## Screening crystals that contain zirconium for a wanted value of transverse speed of sound

I search 10 crystals that contain zirconium for a transverse speed of sound of 3.68 km/s, allowing 0.07 km/s. One candidate at a time, I compute the transverse speed of sound with SevenNet-0 in SevenNet. The table below shows the volume per atom for every candidate, taken from earlier calculations.

```json
[
  {"candidate": "ZrNbSi4", "structure": "C2/m", "volume per atom (Å³)": 15.957},
  {"candidate": "Zr3Tl", "structure": "Pm-3n", "volume per atom (Å³)": 23.032},
  {"candidate": "Zr2Hf2C", "structure": "P4/mmm", "volume per atom (Å³)": 19.313},
  {"candidate": "Zr2HfWSi4", "structure": "Pm", "volume per atom (Å³)": 16.756},
  {"candidate": "Y3ScZrHfO10", "structure": "Cm", "volume per atom (Å³)": 15.431},
  {"candidate": "Zr3WSi2Ge2", "structure": "Pm", "volume per atom (Å³)": 17.429},
  {"candidate": "Zr3HfO8", "structure": "R-3m", "volume per atom (Å³)": 11.254},
  {"candidate": "ZrTiCrN3", "structure": "Imm2", "volume per atom (Å³)": 10.416},
  {"candidate": "Zr2HfSi3O12", "structure": "P2", "volume per atom (Å³)": 16.468},
  {"candidate": "Y2Sc2ZrHfO10", "structure": "Cm", "volume per atom (Å³)": 14.895}
]
```

Among crystals that contain zirconium, a larger volume per atom has mostly gone with a lower transverse speed of sound in earlier results, and this guides my choice.

First I calculate Zr2HfSi3O12: 2.62 km/s. To bring the value up I need a smaller volume per atom, so I calculate Zr3HfO8 (11.254 Å³) and find 3.67 km/s. This is the crystal I was looking for, found after two runs.